Calculations with r2SCAN, done in VASP 6.6.1, are used to find the shear strain between [0001] and [1-100] at which the mean nearest-neighbour distance of IrRu (R-3m) comes to 2.679 Å, within a tolerance of 0.001 Å. For reference, the available settings are 0, +1.2, +2.4 and +3.6 %, and no others.

The first run, at 0 %, gives 2.700 Å. A value above the target at the outermost setting leaves settings on one side only. The next, +2.4 %, yields 2.686 Å.

The last two points define a straight line that meets the target at about +3.6 %. At +3.6 %, the closest available setting, the value is 2.679 Å. The result meets the target within the tolerance, which ends the search after three runs.